My question here is simple: what biaxial strain in its plane brings the band gap of Hg6TeSe2S3 (single layer) to 0.625 eV, give or take 0.006 eV? To find out, I ran r2SCAN calculations in VASP. The settings available to me were limited to 0, +0.8, +1.6 and +2.4 %.

At 0 %, the result is 0.542 eV.

Because I had started at an extreme setting and fallen short, there was only one direction left to go. I moved to +0.8 % and obtained 0.585 eV.

The linear estimate from the last two runs is about +1.54 %. The nearest setting I can use is +1.6 %, which gives 0.625 eV.

This is within the tolerance, so the search is over.